Finding the biaxial strain in the (001) plane at which BiAsO4 (I4_1/a) reaches a target strain normal to the plane

The question is at which biaxial strain in the (001) plane the strain normal to the plane of BiAsO4 (I4_1/a) reaches 1.128 %, within 0.200 %. We answer it with PET-MAD-S 1.6+D3(BJ) calculations in UPET 0.3.1. Only -2, -1, +1 and +2 % are possible settings for a run here.

The first calculation is at +1 %, and it gives -0.982 %. So far the result is too low. The physics helps here: a crystal that is stretched in a plane usually gets thinner across it. Following that, we run -1 % and obtain 1.013 %. The result matches 1.128 % within the tolerance, which ends the search after two runs.